The aim was to identify the biaxial strain in the (0001) plane at which K2NaCl3 (P-3m1) has an in-plane stress of 0.3 GPa, within 0.1 GPa. To this end, PBE calculations were carried out with CP2K 2026.2. No runs are possible at settings other than -2.4, -1.2, +1.2 and +2.4 %.

A value of -0.4 GPa resulted from the initial run at -1.2 %.
The value obtained so far was too low. Since more stretching needs more tensile stress, the search moved to +1.2 %, which gave 0.3 GPa.
This is within the tolerance, and the search was therefore ended.